# Step by step: setting the volume per atom of NbAl3 (I4/mmm) with the strain along [110] under uniaxial stress

At which strain along [110] under uniaxial stress does the volume per atom of NbAl3 (I4/mmm) reach 15.875 Å³? We allow a tolerance of 0.020 Å³ and find the answer with PBEsol calculations in VASP. To answer this, we work with a short list of settings: -2, -1, 0, +1 and +2 %. No other settings can be used for the runs.

The first run, at 0 %, gives 15.652 Å³. At this point the result is too low. Here a basic fact helps us: stretching a crystal usually gives it more volume. Following it, we choose +1 % for the next run and obtain 15.770 Å³. The last two runs define a straight line, and that line reaches the target near +1.9 %. The closest setting on offer is +2 %. It gives 15.887 Å³. Because this is within the tolerance, the search is finished after three runs.